Out of 9 crystals with the cubic perovskite structure, we want one whose band gap comes to 2.65 eV, with a tolerance of 0.10 eV. The band gap is computed with B3LYP in the unnamed code, one candidate after another.

We already know the mean atomic mass of all candidates. Here it is:

| candidate | mean atomic mass (u) |
|---|---|
| CsPbBr3 | 116.0 |
| BaZrO3 | 55.3 |
| RbZnF3 | 41.6 |
| CsPbCl3 | 89.3 |
| BaSnO3 | 60.8 |
| CsCdF3 | 60.5 |
| CsCaF3 | 46.0 |
| CsCdCl3 | 70.3 |
| TlCdF3 | 74.8 |

Within crystals with the cubic perovskite structure, earlier results link the two properties. Crystals with a higher mean atomic mass mostly have a smaller band gap, and we pick the next candidate with this in mind.

1. The search begins with CsCdCl3. Its band gap is 3.40 eV.
2. To bring the result down, we choose TlCdF3, whose mean atomic mass of 74.8 u is higher. Its result is 5.79 eV.
3. The result for TlCdF3 breaks the rule of thumb, a reminder that the mean atomic mass is not the only factor. The search continues. To bring the result down, we choose CsPbBr3, whose mean atomic mass of 116.0 u is higher. Its result is 2.59 eV.

This is the one we were looking for, found after three runs.